### Selection of a crystal from crystals that contain aluminium by its minimum direct gap

Among 13 crystals that contain aluminium, one with a minimum direct gap of 2.3 eV is sought. The tolerance is 0.1 eV. Calculations use PBEsol in GPAW 26.7.0 and cover one candidate per run.

The candidates and their known mean atomic masses are as follows.

```
candidate,structure,mean atomic mass (u)
Al3GaSb3As,Cm,73.86
LuAlO3,P6_3/mmc,49.99
LaAlO3,cubic perovskite,42.78
AlB3As4,P-43m,44.89
Al3SbP2,P3m1,44.11
BaZrAl2O6,Imm2,37.85
Al2InN3,P3m1,35.13
AlInSe3,R-3,75.74
LiLu4AlSe8,F-43m,97.54
AlIn3As2P2,Cm,72.90
Sr2TaAlO6,Fm-3m,47.92
AlAuS2,I-42d,72.02
Al3Sb2As,I-4m2,66.56
```

Earlier results cover crystals that contain aluminium. Within this group, the minimum direct gap is mostly smaller when the mean atomic mass is higher. This trend guides the next choice.

Run 1: LuAlO3. Result: 3.7 eV.

The value lies above the target. So the next candidate should have a higher mean atomic mass. AlAuS2 is chosen, at 72.02 u. Its result is 0.7 eV.

The last two results define a straight line. It reaches the target near a mean atomic mass of 60.27 u. Al3Sb2As is the nearest candidate left, at 66.56 u. It gives 0.9 eV.

Outcome: no crystal found. Range expected for the mean atomic mass: 49.99 u to 66.56 u. This range follows from the results so far and the search rule. No untried candidate lies within it. Closest result: 0.9 eV, obtained for Al3Sb2As. Runs made in total: three runs.